The question here is the pressure at which the band gap of BaZrN2 (P4/nmm) comes to 2.00 eV, within 0.01 eV. It is answered by calculations with DD-PBE0 in the unnamed code. All structures used here had first been relaxed with r2SCAN. Calculations can be done at 0, 4, 8, 12 and 16 GPa and at no other setting.

Starting at 0 GPa, the result is 2.06 eV. A value that is too high at the outermost setting leaves a single direction open. The search therefore continues with 4 GPa and obtains 1.99 eV. The result lies close enough to 2.00 eV, so the search stops after two runs.